Finding the volume per atom at which Na (Pm-3m) reaches a target pressure

The question here is the volume per atom at which the pressure of Na (Pm-3m) comes to 0.7 GPa, within 0.1 GPa. It is answered by calculations with BLYP in the unnamed code. Calculations can be done at 36.546, 38.207, 39.868, 41.53, 43.191, 44.852 and 46.513 Å³ and at no other setting.

The first value, obtained at 43.191 Å³, is -0.2 GPa. It is known that a smaller volume means a higher pressure. With the current value too low, the search continues at 38.207 Å³, which yields 0.5 GPa. By a linear estimate from the last two runs, the target lies at about 36.8 Å³. The next run is at 36.546 Å³, the nearest available setting, and gives 0.8 GPa. The result lies close enough to 0.7 GPa, so the search stops after three runs.